This entry seeks a crystal with a density of 4.22 g/cm³, within 0.10 g/cm³, among 16 crystals of space group F-43m that contain oxygen. Each candidate is calculated in turn with PET-OMat-S, using UPET 0.3.1.

For all candidates the mean atomic mass is available in advance:

| candidate | mean atomic mass (u) |
|---|---|
| SrCaHfAlO6 | 43 |
| TaGePbBiO6 | 77 |
| SrEuZrHfO6 | 61 |
| SrMgZrVO6 | 35 |
| Mg4TeO7 | 28 |
| BaNaCeAsO6 | 47 |
| SrZrVPbO6 | 53 |
| KEuHfMoO6 | 56 |
| RbSrLaWO6 | 59 |
| BaSrZrVO6 | 46 |
| BaCaCoWO6 | 52 |
| KLaTaFeO6 | 51 |
| BaNaSnBiO6 | 58 |
| SrEuHfSnO6 | 63 |
| BaSeO4 | 47 |
| LaMnTlMoO6 | 59 |

In earlier results for crystals of space group F-43m that contain oxygen, those with a higher mean atomic mass have mostly shown a higher density. The search makes use of this. The search begins with BaNaCeAsO6, which gives 5.62 g/cm³. The result exceeds the target. The next candidate is therefore SrMgZrVO6, whose mean atomic mass is lower at 35 u, and it yields 4.55 g/cm³. From the last two results, a linear estimate suggests a mean atomic mass of about 31 u. The remaining candidate nearest to this is Mg4TeO7 (28 u), giving 3.43 g/cm³. Outcome: no match found. The results gathered, taken together with the rule that steered the search, place the mean atomic mass of the wanted crystal between 28 u and 35 u. No remaining candidate has a mean atomic mass in that interval. Closest result: SrMgZrVO6, with 4.55 g/cm³.